The search covers 11 crystals of space group Pm and stops at one whose lattice parameter b is 4.38 Å, within 0.02 Å. Calculations use Stillinger-Weber in LAMMPS, one candidate per run. The mean atomic mass of each candidate is already known and is listed below.

```
candidate,mean atomic mass (u)
ZnCd2HgTe4,125
Zn3Cd2HgS6,68
Cd4Hg4SeS7,97
Zn7HgSe4S4,69
ZnCd2HgS4,77
Cd3HgTe3S,119
Cd10Te8SeS,113
Cd4Te2SeS,102
ZnCd2HgSe4,101
Zn7HgTe8,105
Cd5Hg3Te8,137
```

Among crystals of space group Pm, a higher mean atomic mass mostly goes with a larger lattice parameter b, according to earlier results. This guides the choice of candidates. The first run, for ZnCd2HgSe4, yields a lattice parameter b of 4.22 Å. The result lies below the target. Next is Cd3HgTe3S, whose mean atomic mass of 119 u is higher, and the calculation gives 4.47 Å. The linear estimate from the last two results is a mean atomic mass of about 113 u. The closest remaining candidate is Cd10Te8SeS, with 113 u. It gives 4.50 Å. Contrary to the rule of thumb, Cd10Te8SeS lies further from the target, which shows that mean atomic mass alone does not decide. The search goes on. With the value too high, Cd4Te2SeS follows, with a lower mean atomic mass of 102 u. It yields 4.38 Å. That is within the tolerance, which ends the search with this crystal.